Calculations with r2SCAN+D3(BJ) in VASP are made, one candidate after another, to find which of 14 crystals of space group C2/m reaches a mean nearest-neighbour distance of 3.102 Å within 0.040 Å. The candidates, together with their known mean atomic mass, are as follows:

| candidate | mean atomic mass (u) |
|---|---|
| GeP | 52 |
| Sb2Te3 | 125 |
| Pt2TeSeS2 | 110 |
| BiI | 168 |
| MnH4S2Cl2 | 22 |
| Zr3HfS8 | 59 |
| AlB3P4 | 23 |
| Ga3Te2Se | 91 |
| CuBr2 | 74 |
| Hf4TiSe10 | 103 |
| Sb2AsTe2 | 115 |
| GaTe | 99 |
| TaPt2S6 | 85 |
| Sb2Se5 | 91 |

Within crystals of space group C2/m, earlier calculations show that a larger mean nearest-neighbour distance mostly accompanies a higher mean atomic mass. Candidates are chosen with this in mind.

1. The first candidate is TaPt2S6, for which the mean nearest-neighbour distance comes out as 2.400 Å.
2. This is too low, so a crystal with a higher mean atomic mass is taken next: BiI, whose mean atomic mass is 168 u. It gives 3.081 Å.

Since this result is within the tolerance, the crystal in question is the one looked for.